**Finding the biaxial strain in the (001) plane that gives GaAs (zinc blende) a target minimum direct gap**

The goal is the biaxial strain in the (001) plane that brings the minimum direct gap of GaAs (zinc blende) to 0.34 eV, within 0.05 eV. We calculate with PBE in Elk. We take the crystal structures from relaxations carried out with PBEsol. For this question, the data set offers runs at -3, -1.5, 0 and +1.5 % and nowhere else.

The search begins at 0 %, which gives 0.49 eV. The value lies above the target. A single run cannot tell the direction, so we try -1.5 % next and obtain 0.56 eV.

We reverse the direction and run at +1.5 %, which returns 0.26 eV. The search ends without a match. The target of 0.34 eV lies between the results for the neighbouring settings 0 % and +1.5 %, yet both miss the tolerance. Of the two, +1.5 % comes closest with 0.26 eV. Linear interpolation puts the target at roughly +1.0 %.